## Screening crystals that contain hafnium by band gap

Which of 11 crystals that contain hafnium has a band gap of 0.424 eV, within 0.100 eV? Each candidate is calculated in turn. The calculations use LDA in GPAW 26.7.0. The crystal structures were relaxed beforehand with PBEsol. The mean atomic mass of every candidate is already known. It is listed below.

| candidate | structure | mean atomic mass (u) |
|---|---|---|
| HfTiSe4 | Cmmm | 90.4 |
| HfV | WC type | 114.7 |
| BaSrHfTiO6 | I-4 | 54.7 |
| Zr2HfTi2N5 | Immm | 52.7 |
| ZrHf3S8 | P-4m2 | 73.6 |
| ZrHfCN | P3m1 | 73.9 |
| HfZn2GeO6 | R3 | 47.8 |
| ZrHf3N4 | Cmmm | 85.3 |
| Ce2HfO6 | P-3m1 | 61.6 |
| Ba2SrHf3O9 | P4/mmm | 69.4 |
| BaSrHf2O6 | Imm2 | 67.8 |

Earlier results cover crystals that contain hafnium. In them, a smaller band gap usually accompanies a higher mean atomic mass. That trend guides which candidate comes next. First candidate: ZrHfCN. The calculation gives 0.000 eV. This lies below the target. The search moves to a lower mean atomic mass. The candidate is Ba2SrHf3O9 (69.4 u), and it gives 3.500 eV. The last two results suggest, on a straight line, a mean atomic mass of about 73.4 u. The nearest candidate still open is ZrHf3S8 (73.6 u). Its result is 0.486 eV. It matches the target of 0.424 eV. The search stops after three runs.